We search for the biaxial strain in the (001) plane that brings the in-plane stress of Ta2Mo2Se3S5 (Pm) to -1.23 GPa, with a tolerance of 0.20 GPa. Each run uses PBE+D3(BJ) in VASP. The choice of settings is limited to -1, -0.5, +0.5 and +1 %.

The search begins at +1 %, with a result of 2.16 GPa. It is known that more stretching needs more tensile stress. The value so far is too high, so the next run uses +0.5 %, with a result of 1.07 GPa. The last two runs define a line that meets the target near -0.56 %. Running at -0.5 %, the nearest setting, gives -1.20 GPa. This falls within the tolerance. The search is complete after three runs.

The table gives each of these runs in the order in which they were carried out.

| strain (%) | in-plane stress (GPa) |
|---|---|
| 1 | 2.16 |
| 0.5 | 1.07 |
| -0.5 | -1.20 |